# The volume per atom of crystals of space group P6_3/mcm and the search for a set value

The task: find, among 9 crystals of space group P6_3/mcm, one with a volume per atom of 11.1 Å³, to within 0.8 Å³. Each candidate is calculated separately with PBE in the unnamed plane-wave code. For every candidate, we already know the mean atomic mass:

```
candidate  mean atomic mass (u)
Ti3H2                        29
Si3F                         26
Ti3Al3Cu2                    44
C                            12
Mg3H                         18
TaP3                         68
TiTl2Te3                    140
Cd3O                         88
Mg3Cd2Te3                    85
```

We use a trend from earlier results. In crystals of space group P6_3/mcm, the volume per atom is mostly larger when the mean atomic mass is higher.

For TaP3, the first candidate, the volume per atom is 16.8 Å³.

This is too high. So the next crystal should have a lower mean atomic mass. We take Ti3Al3Cu2, with mean atomic mass 44 u. It gives 15.2 Å³.

Too high. We move to a lower mean atomic mass and pick Si3F, whose mean atomic mass is 26 u. This gives 14.0 Å³.

Above the target. Next candidate: C, with a lower mean atomic mass of 12 u. Result: 11.1 Å³.

So the search ends with this crystal, close enough to 11.1 Å³.